## Search over biaxial strain in the (010) plane for a target effective electron mass of CdSn5S6 (Pm)

The aim is an effective electron mass of 0.396 mₑ for CdSn5S6 (Pm), within 0.005 mₑ, and the biaxial strain in the (010) plane needed for it is determined by calculation (r2SCAN+rVV10, VASP). The runs are limited to -1.5, -0.75, 0, +0.75 and +1.5 %, and no other settings can be calculated.

A first run was made at 0 %, giving 0.371 mₑ. As the value is too low and the direction could not yet be judged, a second run was carried out at −1.5 %. A value of 0.429 mₑ was obtained.

The linear estimate based on the last two runs is about −0.65 %. Since −0.75 % is the nearest available setting, it was chosen, giving 0.397 mₑ. The tolerance is met, so the search is ended here.